### Target band gap within a group of crystals that contain scandium

This entry searches 13 crystals that contain scandium for one with a band gap of 3.114 eV, within 0.200 eV. Candidates are calculated one by one with PBE in GPAW. Earlier calculations give the formation energy of each candidate:

```
candidate,structure,formation energy (eV/atom)
YScInN3,Imm2,-1.055
NaScZr2O6,Amm2,-3.019
ScAl2InO6,Imm2,-2.648
YScB2O6,R-3,-3.064
LaScAlBiO6,R3,-2.622
ScIn3Cu4O8,C2/m,-1.414
Sc2TiSiO7,Cm,-3.191
Sc2AlRuO6,R3,-2.610
LuMgScO4,I4mm,-2.877
ScAlN2,I4_1/amd,-1.427
Li2ScTaRh4,R-3m,-0.588
YScAlN3,Pmmm,-1.383
Sc2Zr2GaIn,P-6m2,-0.290
```

For crystals that contain scandium, earlier results indicate that the band gap is mostly smaller where the formation energy is higher. The search uses this to decide which candidate to try.

1. First candidate: Sc2AlRuO6, with 0.000 eV.
2. The result is below the target. Sc2TiSiO7 has a lower formation energy (-3.191 eV/atom) and is tried next. It gives 4.005 eV.
3. Linear estimate: a formation energy of about -3.062 eV/atom. Nearest remaining candidate: YScB2O6, with -3.064 eV/atom. Result: 4.503 eV.
4. The rule of thumb fails for YScB2O6. Its result lies further from the target. Other things than the formation energy matter too. Search continues. To lower the result, the next candidate has a higher formation energy: LaScAlBiO6 at -2.622 eV/atom, yielding 2.430 eV.
5. The last two results, joined by a straight line, point to a formation energy of about -2.768 eV/atom. LuMgScO4, at -2.877 eV/atom, is the closest left. It gives 2.654 eV.
6. That is too low. So the next candidate has a lower formation energy: NaScZr2O6, with -3.019 eV/atom. It gives 3.200 eV.

This crystal meets the target. Done.